The goal is a transverse speed of sound of 2.02 km/s, within 0.09 km/s, among 12 crystals of four elements. Each candidate is calculated in turn, using PBE in Quantum ESPRESSO 7.5.

Earlier calculations give the mean nearest-neighbour distance of each candidate, listed below.

```
candidate    structure  mean nearest-neighbour distance (Å)
Rb2CaMgF6        Fm-3m                                 2.27
Mg3Zn2CdSe6       P3m1                                 2.55
MgZnCdS3          P3m1                                 2.43
Hf2TiSi3C6        P31m                                 1.95
B6As2PN3          P31m                                 1.72
Li2TaNbO6           R3                                 1.94
TiSnPb2O6         P4mm                                 2.06
Al3BAs2P2         Pmm2                                 2.30
CuGePF          P4/mmm                                 2.23
Mg4SiSnO8        F-43m                                 1.89
CuSnPF          P4/mmm                                 2.26
Cs2SrPbF6        Fm-3m                                 2.62
```

The choice is guided by earlier results for crystals of four elements: where the mean nearest-neighbour distance is larger, the transverse speed of sound is mostly lower. For Li2TaNbO6, the first candidate, the result is 3.46 km/s. The value lies above the target. Next is Al3BAs2P2, whose mean nearest-neighbour distance of 2.30 Å is larger, and it gives 3.98 km/s. Against expectation, Al3BAs2P2 took the value away from the target. Clearly more than mean nearest-neighbour distance matters here, and the search goes on. With the result too high, we turn to Cs2SrPbF6, which has a larger mean nearest-neighbour distance (2.62 Å). Result: 1.92 km/s. A straight line through the last two results puts the target at a mean nearest-neighbour distance of about 2.60 Å. Of the candidates left, Mg3Zn2CdSe6 comes nearest with 2.55 Å, and it gives 2.08 km/s. With this result, the crystal that was looked for is found after four runs.